For MgSiO3 (C2/c), the strain along [001] under uniaxial stress is varied until the band gap reaches 4.517 eV within 0.005 eV. Each run is a PBE+D3(BJ) calculation in VASP. Before these calculations, the crystal structures had been relaxed with PBE. Results are available for -2, -1, 0, +1 and +2 %, and nowhere in between.

The first run, at 0 %, gives 4.472 eV. At this point the value is too low. To find out which way to go, a run at -1 % is added, and it gives 4.497 eV. The last two runs, joined by a straight line, point to about -1.8 %. The nearest setting available is -2 %, and it gives 4.516 eV. With the target of 4.517 eV met within the tolerance, the search ends.